Finding the biaxial strain in the (100) plane that gives Si2GeSnC2 (Cm) a chosen in-plane stress

We want to find the biaxial strain in the (100) plane at which Si2GeSnC2 (Cm) has an in-plane stress of -3.93 GPa, within 0.40 GPa. To find it, we use calculations with PBEsol, carried out in VASP 6.6.1. Calculations are available only at the following settings: -1.5, -0.75, +0.75 and +1.5 %.

We start at +1.5 % and obtain 3.99 GPa. The value so far is too high. Since more stretching needs more tensile stress, the next setting should lie on the side this indicates, so we try -0.75 %. It gives -2.07 GPa.

From a straight line through the two most recent results, the target lies at about -1.44 %. So the next run is at -1.5 %, the nearest available setting. It gives -4.14 GPa. The search therefore ends after three runs, since the result is within the tolerance.